Calculations with SG4 in VASP are used, one candidate at a time, to find which of 11 crystals that contain copper reaches a density of 5.81 g/cm³, allowing 0.50 g/cm³.

For each candidate, the table gives the mean atomic mass, which is known in advance.

| candidate | mean atomic mass (u) |
|---|---|
| CoCuO2 (R-3m) | 38.62 |
| Cu2ZnSnS4 (I-4) | 54.93 |
| CuSiP2 (I-42d) | 38.39 |
| TlCu2BSe4 (I-4) | 82.27 |
| Ti3Cu2Mo (P4/mmm) | 61.11 |
| CuAgAuSn (Pmmm) | 121.77 |
| Al3NiCuRh (Amm2) | 51.02 |
| TaCuIr2 (P4/mmm) | 157.23 |
| CdCu4HgSn2Te8 (Amm2) | 114.09 |
| ZnCu2GeSe4 (I-42m) | 72.62 |
| CuPt7 (Fm-3m) | 178.64 |

Earlier results for crystals that contain copper show that those with a higher mean atomic mass mostly have a higher density, and this guides the choice of candidates.

The search opens with CdCu4HgSn2Te8, for which the result is 6.44 g/cm³. As the result is too high, the search moves to a lower mean atomic mass and takes TlCu2BSe4 (82.27 u), which comes out at 6.65 g/cm³. The rule of thumb fails for TlCu2BSe4, whose result lies further from the target than before. Evidently the mean atomic mass is not the only factor, and the search proceeds. As the result is too high, the search moves to a lower mean atomic mass and takes ZnCu2GeSe4 (72.62 u), which comes out at 5.64 g/cm³. The value is close enough to the target of 5.81 g/cm³, so the search ends with this crystal.